This search finds the biaxial strain in the (001) plane for which SnO2 (rutile) reaches a volume per atom of 12.120 Å³, with a tolerance of 0.020 Å³. Runs use PBEsol in Quantum ESPRESSO. The available settings are limited to -0.75, 0, +0.75 and +1.5 %. No other values can be run.

The search begins at 0 %, with a result of 12.241 Å³. The current value is too high, and stretching a crystal usually gives it more volume. The search therefore moves to -0.75 %. The result there is 12.125 Å³. With this result inside the tolerance, the search ends. It took two runs.